We used the unnamed code with PBEsol to work out which strain along [11-20] under uniaxial stress gave Zn2SeS (P3m1) a density of 4.796 g/cm³, allowing 0.004 g/cm³ either way. Only the settings -2, -1, 0, +1 and +2 % are admissible for the calculations.

We started at 0 % and got 4.835 g/cm³. Since stretching a crystal usually lowers its density, and our value was too high, we went to +1 % next. It came out at 4.815 g/cm³.

A straight line through the last two runs reached the target at about +2.0 %. The nearest setting available was +2 %, and it gave 4.796 g/cm³. This result was close enough to the target of 4.796 g/cm³, and the search ended after three runs.